Among 16 crystals of space group I-4, a crystal with a mean nearest-neighbour distance of 2.442 Å, within 0.040 Å, was sought. Candidates were calculated one after another with PET-OMat-S in UPET 0.3.1.

Each candidate's mean atomic mass was available in advance and is shown in the table below.

| candidate | mean atomic mass (u) |
|---|---|
| MgCu2SnTe4 | 98 |
| Si4GePbN8 | 36 |
| ZnAg2SiSe4 | 78 |
| ZrHf5N8 | 78 |
| GaInCuAgSe4 | 84 |
| TlCuSn2P4 | 79 |
| BeCu2GeTe4 | 90 |
| CuAgHgSiTe4 | 114 |
| Si9C | 26 |
| ZnAg2GeTe4 | 108 |
| LiPbBO4 | 41 |
| Mg2SiGeP4 | 34 |
| GaCuHg2S4 | 83 |
| Si5GeN8 | 23 |
| GaCuSiSe4 | 68 |
| NaLaW2O8 | 55 |

For crystals of space group I-4, a higher mean atomic mass had mostly coincided with a larger mean nearest-neighbour distance in earlier results, so candidates were selected with this in mind. The first candidate was GaCuSiSe4, whose mean nearest-neighbour distance came out as 2.356 Å. The value fell short of the target, and ZrHf5N8, whose mean atomic mass of 78 u was higher, was calculated next. It gave 2.058 Å. For ZrHf5N8 the result went the wrong way, which showed that the mean atomic mass alone did not determine the outcome. The search was nevertheless continued. Since the result was too low, the next candidate was chosen with a higher mean atomic mass. This was CuAgHgSiTe4 (114 u), which gave 2.647 Å. A straight line through the last two results gave about 101 u for the mean atomic mass at the target. The candidate left closest to this was MgCu2SnTe4, at 98 u, and it gave 2.655 Å. Contrary to the rule of thumb, MgCu2SnTe4 moved the result away from the target. The mean atomic mass evidently did not decide the outcome on its own, and the search went on. Since the result was too high, the next candidate was chosen with a lower mean atomic mass. This was TlCuSn2P4 (79 u), which gave 2.416 Å. It was thus the crystal the search had aimed at, and no further candidates were examined.